The density of NiAs (NiAs type) is to be brought to 7.77 g/cm³, within 0.03 g/cm³, by adjusting the pressure. All runs use PBE in VASP 6.6.1. Results can be obtained at 0, 2.5, 5 and 10 GPa. Intermediate or additional settings are not available.

The search begins at 10 GPa, which gives 8.14 g/cm³.

At this stage the result is too high. It is known that pressure raises the density. The search therefore moves to 2.5 GPa, where the value is 7.77 g/cm³.

The target is thereby reached within the tolerance, which ends the search after a total of two runs.